The search described here concerns the biaxial strain in the (0001) plane at which the strain normal to the plane of W2TeSe3 (P3m1) attains 1.507 %, allowing a deviation of 0.100 %. It relies on calculations with LDA, run in VASP. For this purpose, computations are limited to the values -3, -1.5, +1.5 and +3 %.

The search begins at -1.5 %, where the result is 0.716 %.

It is known that a crystal that is stretched in a plane usually gets thinner across it. As the value at this stage is too low, the search proceeds to -3 %, which gives 1.488 %.

The target is thereby reached within the tolerance, and the search closes after two runs.